## Selection by density among crystals of two elements

Among 11 crystals of two elements, one with a density of 3.988 g/cm³, within 0.200 g/cm³, is sought. The density is calculated for one candidate at a time at the PBE level with the unnamed plane-wave code.

The table below lists the previously known mean atomic mass of each candidate.

```
candidate           mean atomic mass (u)
B2N (Pn-3m)                         11.9
KI3 (P6_3/mmc)                     104.9
AlAs3 (Cu3Au type)                  62.9
Ti3Br (Fm-3m)                       55.9
TaBr2 (P6/mmm)                     113.6
MgO (Pmmm)                          20.2
GaP2 (Pa-3)                         43.9
SbS (I4/mmm)                        76.9
BeSi (R-3m)                         18.5
HfS4 (P4/mmm)                       61.3
Pd2Ir (I4/mmm)                     135.0
```

In previous results for crystals of two elements, the mean atomic mass and the density tend to rise together, so a higher mean atomic mass is taken to indicate a higher density when candidates are selected. A value of 2.671 g/cm³ is obtained for B2N, the first candidate. A higher mean atomic mass is sought next because the value is too low, and MgO, with a mean atomic mass of 20.2 u, gives 2.678 g/cm³. The result lies below the target, and the next candidate is therefore GaP2, whose mean atomic mass is higher at 43.9 u. A value of 4.002 g/cm³ is obtained. This crystal is therefore the one sought, and the search was ended after three runs.